The minimum direct gap of Sr3SiSe (P3m1) was calculated with GPAW 26.7.0 at the GLLB-SC level for several values of the pressure, until a value of 1.72 eV was reached within 0.01 eV. The atomic positions and cell parameters had been optimized with PBE before these calculations were performed. The available settings are restricted to 0, 1, 2 and 4 GPa.

The search was started at 0 GPa, where 1.79 eV was found.

The first run sat at the edge of the available settings and exceeded the target. The search therefore moved inward to 2 GPa, where the result was 1.72 eV. The target is thus reached at 2 GPa, with 1.72 eV, after two runs in total.